The question is which of 10 crystals of four elements has a transverse speed of sound of 2.2 km/s, within 0.1 km/s. Candidates were calculated one after another with SevenNet-l3i5 using SevenNet.

Earlier calculations have provided the volume per atom for each candidate. These values are given below.

```
candidate,volume per atom (Å³)
MgZnGe2O6 (C2/c),11.6
AlGa4InSb6 (P3m1),31.1
MnFe2Pd5Pt4 (Pmmm),14.9
Sr2HfPbO6 (Fm-3m),14.9
Cu2HgSnTe4 (Aem2),31.1
YAlIn2O6 (R3),12.2
LiScTaS4 (P2/m),19.4
CoNi2WSi8 (P2/m),13.9
Ge5Te3SeS (Cm),26.1
SiGeSn2O8 (Pm),10.7
```

Earlier results for crystals of four elements show that those with a larger volume per atom mostly have a lower transverse speed of sound. This relation was used to guide the choice of candidates.

The calculation for MgZnGe2O6, taken first, gave 2.8 km/s. This result is too high, so a candidate with a larger volume per atom was taken next: LiScTaS4, with a volume per atom of 19.4 Å³. It gave 2.3 km/s. At 2.3 km/s, the result for LiScTaS4 meets the target, and the search was concluded after two runs.